Finding the biaxial strain in the (0001) plane at which MgCdPI (P3m1) reaches a target strain normal to the plane

The strain normal to the plane of MgCdPI (P3m1) depends on the biaxial strain in the (0001) plane. Runs with PBE+D3(BJ) in GPAW are used to find where it comes to −0.25 %, within 0.05 %. Runs can only be done at -1, -0.5, +0.5 and +1 %. Nothing in between is available.

The first run, at −0.5 %, gives 0.25 %.

So far the result is too high. It is known that a crystal that is stretched in a plane usually gets thinner across it. This points to +0.5 % as the next setting, and it gives −0.27 %. This meets the tolerance, which ends the search after two runs.